The aim is to find the strain along [100] under uniaxial stress at which Fe3NiB4 (Cm) has a uniaxial stress of 1.06 GPa, within 0.20 GPa. Each run is a MACE-MPA-0 calculation in MACE 0.3.16. Only -1, -0.5, +0.5 and +1 % are possible as settings for the runs.

Starting at −0.5 %, the calculation gives −1.07 GPa.

So far the result is too low. It is known that more stretching needs more tensile stress. This points to +0.5 % as the next setting, which gives 1.11 GPa. That lies within the tolerance around the target of 1.06 GPa. The search stops here.